Finding a chosen surface energy among films with (10-10) faces

The target is a surface energy of 0.623 J/m², within 0.080 J/m². There are 12 films with (10-10) faces to choose from. Candidates are calculated one by one, using PBEsol in VASP.

For each candidate, the mean nearest-neighbour distance has already been calculated. The values are collected below.

```
candidate          crystal structure    film  mean nearest-neighbour distance (Å)
Pt2Ge(10-10)                   P-62m   5.9 Å                                2.514
GaSb(10-10)                 wurtzite  11.2 Å                                2.619
Cs2MgCdBr6(10-10)              P-3m1   6.6 Å                                2.858
Cu5W(10-10)                   P6_322   7.7 Å                                2.455
ZnCoTe2(10-10)                 P-3m1  14.5 Å                                2.584
VAlC2(10-10)                  P6_3mc  14.3 Å                                1.918
PdTe2(10-10)               CdI2 type  14.0 Å                                2.648
ZrV2N3(10-10)                  P-3m1   5.2 Å                                1.901
Sc2Al3InN6(10-10)               P31m  14.8 Å                                1.923
HfTa2C3(10-10)                 P-3m1   5.5 Å                                2.037
BP(10-10)                   wurtzite  11.0 Å                                1.912
BN(10-10)                   wurtzite  11.0 Å                                1.510
```

Earlier results cover films with (10-10) faces. In them, the surface energy is mostly lower where the mean nearest-neighbour distance is larger. This helps decide which candidate to try.

1. First comes Cs2MgCdBr6(10-10). Its result is 0.087 J/m².
2. The value falls short. So the search moves to a smaller mean nearest-neighbour distance. Next is PdTe2(10-10), with 2.648 Å. It yields 0.575 J/m².

This crystal meets the target of 0.623 J/m². The search is complete.